Which of 8 crystals of space group P-42_1m has a band gap of 6.614 eV, within 0.100 eV? Band gap is calculated one candidate at a time with GLLB-SC in GPAW 26.7.0. Structures were relaxed beforehand with PBEsol.

Known mean atomic mass of the candidates:

```
candidate  mean atomic mass (u)
WO3                       57.96
SnSiO4                    35.13
AlPO4                     20.33
AlSbO4                    35.46
BaSe3                     93.56
GeSnO4                    42.56
NbAlO4                    30.65
TaAlO4                    45.32
```

In earlier results for crystals of space group P-42_1m, the band gap is mostly smaller when the mean atomic mass is higher. This is used to pick candidates.

First candidate: BaSe3, band gap 2.019 eV. That is too low, so the next candidate has a lower mean atomic mass: NbAlO4, with 30.65 u. It gives 5.146 eV. The value lies below the target, and a candidate with a lower mean atomic mass is taken: AlPO4 (20.33 u), which gives 6.566 eV. This is the crystal sought, found after three runs.